Objective: find the share of Cd replaced by Hg at which the formation energy of Cd4Te3Se (Cm) reaches -0.4022 eV/atom within 0.0200 eV/atom. Each run is a PBE calculation in VASP. Runs are available only at the following settings: 0, 25, 50, 75 and 100 %.

Run 1, at 100 %: -0.1583 eV/atom. The initial run, at the outermost available setting, gave a value that is too high. One side of the range is left. 50 % is tried next and yields -0.3192 eV/atom. Assuming a linear dependence between the last two runs gives 24 %. The closest setting available, 25 %, yields -0.4017 eV/atom. The search is terminated: the tolerance is satisfied after three runs.

Summary of all runs, in the order carried out:

```
share replaced (%),formation energy (eV/atom)
100,-0.1583
50,-0.3192
25,-0.4017
```